You wanted to know at which biaxial strain in the (0001) plane Ge3N4 (P31c) has a band gap of 2.208 eV, to within 0.020 eV. I ran PBEsol in CP2K at several settings to find out. For the geometries, I used structures relaxed with PBE. Only -2.4, -1.6, -0.8 and 0 % are available as settings for these runs.

I started at 0 %, which gave 2.019 eV.

After the first result came back too low at an end of the range, the search could only go one way. -0.8 % was next in line and returned 2.196 eV.

With that, the target of 2.208 eV is met within the tolerance, and the search is done.